# Exercise: choosing among crystals that contain silicon by band gap

Problem: 15 crystals that contain silicon are candidates for a band gap of 2.78 eV, within 0.20 eV. We calculate them one by one with LDA in SIESTA. All crystal structures had first been relaxed with HSE06. Each candidate's mean atomic mass is available from the start:

| candidate | mean atomic mass (u) |
|---|---|
| Si2Bi2O7 (Fd-3m) | 53.3 |
| MgGa2SiAs4 (Ama2) | 61.4 |
| MgGa2SiAs4 (I-42m) | 61.4 |
| MgSiO3 (R-3) | 20.1 |
| Ag2HgSiTeSe3 (Cm) | 101.1 |
| Si3Sn3N8 (C2) | 39.5 |
| HfSi5N8 (I-4) | 30.8 |
| SiO2 (C222_1) | 20.0 |
| SiGe5N8 (Pm) | 35.9 |
| SiSn (P-3m1) | 73.4 |
| Cu4SiGeS6 (P1) | 45.6 |
| MgSiO3 (Cmcm) | 20.1 |
| CdSiO3 (R-3) | 37.7 |
| MgGa2SiAs4 (I-4) | 61.4 |
| CdCu2SiTe4 (I-42m) | 97.2 |

Guide: in earlier results for crystals that contain silicon, the band gap is mostly smaller where the mean atomic mass is higher. The first candidate is Ag2HgSiTeSe3, with a band gap of 0.00 eV. Too low, so the next pick has a lower mean atomic mass: SiSn, 73.4 u, giving 0.18 eV. This is too low, so a crystal with a lower mean atomic mass comes next: Si3Sn3N8, with a mean atomic mass of 39.5 u. It gives 1.51 eV. The result is below the target, so we move to a lower mean atomic mass and take MgSiO3 (Cmcm), at 20.1 u. Result: 5.03 eV. The last two results, on a straight line, meet the target at a mean atomic mass of about 32.5 u. Nearest among those left: HfSi5N8, 30.8 u, giving 3.31 eV. Linear estimate from the last two results: a mean atomic mass of about 34.1 u. The closest remaining candidate is SiGe5N8, at 35.9 u. It gives 2.68 eV. This is the one looked for. It agrees with 2.78 eV within the tolerance.